SrSnO3 (Pnma): effective hole mass as controlled by strain along [010] under uniaxial stress

Using revPBE+D3(BJ) in CP2K, the strain along [010] under uniaxial stress was adjusted from run to run to bring the effective hole mass of SrSnO3 (Pnma) to 2.150 mₑ, within 0.007 mₑ. The crystal structures had been relaxed beforehand with PBE, not with the method used for these calculations. The available settings are limited to -1, 0, +1 and +2 %.

A first calculation at 0 % returns 2.172 mₑ. As the result exceeds the target and one run cannot indicate the way to go, a further calculation is done at +2 %, with a result of 2.286 mₑ. Reversing direction, the next calculation is at -1 %. It gives 2.150 mₑ. The result falls within the tolerance, which completes the search.

The table below lists every run described above, in the order in which they were carried out.

```
strain (%),hole mass (mₑ)
0,2.172
2,2.286
-1,2.150
```